Determination of the strain along [0001] under uniaxial stress at which LaLuY2O6 (P3m1) attains a target band gap

We searched for the strain along [0001] under uniaxial stress that brought the band gap of LaLuY2O6 (P3m1) to 4.519 eV, within 0.007 eV, using LAK calculations performed with VASP 6.6.1. The geometries used here were taken from earlier relaxations with PBE. The grid of settings comprised 0, +1.5, +3 and +4.5 % only.

At 0 %, the initial calculation yielded 4.570 eV. The starting run was made at the end of the available range, and its value was too high. Only settings on one side were left, and +3 % was tried next. It gave 4.501 eV. Since the results at 0 % and +3 % bracketed the target, +1.5 % was chosen next and gave 4.534 eV. Although the target of 4.519 eV fell between the results of the adjacent settings +1.5 % and +3 %, neither was within the tolerance. The nearest result was 4.534 eV, obtained with +1.5 %. Interpolating linearly gave an estimate of about +2.2 % for the target.